Calculations with r2SCAN in GPAW 26.7.0 are used to answer one question: at which strain along [010] under uniaxial stress does Si5Sn2C (Cmm2) reach a mean nearest-neighbour distance of 2.213 Å, within 0.001 Å? The choice is restricted. Runs are possible at -2.25, -1.5, -0.75 and 0 %, and not at values in between.

The first run, at −1.5 %, gives 2.211 Å.
Here the result is too low. Since stretching a crystal usually moves its atoms apart, we can tell where to look rather than guess. The next run uses −0.75 %, and it yields 2.214 Å.
We are now within the tolerance, and the search is complete.
The runs can also be interpolated. This gives about −1.000 % as the setting for exactly 2.213 Å.